**Tuning the mean nearest-neighbour distance of Si7Ge5 (P3m1) by biaxial strain in the (10-10) plane**

The aim is to find the biaxial strain in the (10-10) plane at which Si7Ge5 (P3m1) has a mean nearest-neighbour distance of 2.365 Å, within 0.001 Å. Method: Tersoff in LAMMPS. Runs are possible only at the following settings: -1.5, -1, -0.5 and 0 %.

First run: 0 %, result 2.378 Å. The value so far is too high. Since stretching a crystal usually moves its atoms apart, the next setting is -1 %. It gives 2.364 Å. This meets the target of 2.365 Å within the tolerance, and the search ends after two runs.